We want the biaxial strain in the (0001) plane at which BaZrB2O6 (R-3) has a band gap of 4.01 eV. A deviation of up to 0.04 eV is acceptable. The calculations use PBEsol in CP2K. Runs are available only at -2, -1, 0, +1 and +2 %.

First run: at 0 %, the result is 4.39 eV. This value is too high. One run does not show which way to go. So a second run is made at -1 %, and it gives 4.59 eV. Draw a straight line through the last two results. It meets the target near +1.9 %. We run the nearest setting, +2 %, and get 4.00 eV. The target was 4.01 eV. This result lies within the tolerance, so we stop after three runs.